### Biaxial strain in the (001) plane and the minimum direct gap of ZrHfTi2O8 (P-1)

I wanted to know at which biaxial strain in the (001) plane the minimum direct gap of ZrHfTi2O8 (P-1) reaches 2.09 eV, within 0.01 eV. I answered this with calculations using PBE in ABINIT 10.8.3. Only the settings -2, -1, 0, +1 and +2 % are open to calculation here.

A first calculation at 0 % gives 2.14 eV. The value is too high. With a single run the direction is not yet clear, so I tried +1 % next, which gives 2.17 eV. Drawing a straight line through the last two points puts the target at about -1.7 %. At -2 %, the closest available setting, the result is 2.09 eV. That result lies close enough to the target of 2.09 eV, and the search stops after three runs.